**LiAg7 (Fm-3m): finding the shear strain between [001] and [110] that gives the wanted mean nearest-neighbour distance**

Which shear strain between [001] and [110] brings the mean nearest-neighbour distance of LiAg7 (Fm-3m) to 2.7992 Å, give or take 0.0020 Å? The calculations below, done with LDA in Quantum ESPRESSO 7.5, settle it. Keep in mind that calculations could only be done for 0, +1.5, +3 and +4.5 %.

The first run, at +3 %, gives 2.7848 Å. To see which way to go from a value that is too low, a second run at +4.5 % is needed. It gives 2.7699 Å.

From a linear estimate through the last two runs, the target should be near +1.6 %. The closest available setting, +1.5 %, gives 2.7996 Å. That matches 2.7992 Å within tolerance, so the search is done.